Our target is a density of 10.748 g/cm³ for NiPtGe2 (Pmn2_1), with a tolerance of 0.006 g/cm³. The setting we vary is the biaxial strain in the (001) plane, and each run uses PET-OMat-S in UPET. The available settings are -1, -0.5, 0, +0.5 and +1 %. Calculations at any other setting cannot be requested.

The search begins with a run at 0 %, which gives 10.711 g/cm³.

So far the result is too low, and stretching a crystal usually lowers its density. The search therefore moves to -1 %, on the side that corrects this, and obtains 10.777 g/cm³.

A straight line through the last two runs reaches the target at about -0.56 %. The nearest setting available is -0.5 %, which gives 10.745 g/cm³.

The result is within the tolerance, which ends the search.